**Finding the strain along [11-20] under uniaxial stress that gives TaNbC2 (R-3m) a target density**

Target: a density of 10.82 g/cm³ for TaNbC2 (R-3m), within 0.01 g/cm³. The strain along [11-20] under uniaxial stress is varied in PET-OMat-S runs with UPET 0.3.1. We can run at 0, +1, +2 and +3 % only.

Starting at 0 % gives 10.91 g/cm³. Stretching a crystal usually lowers its density. With the current value too high, the next setting is +1 %, which yields 10.86 g/cm³. A straight line through the last two runs reaches the target at about +1.8 %. The nearest available setting, +2 %, gives 10.82 g/cm³. The result is within tolerance, which ends the search after three runs.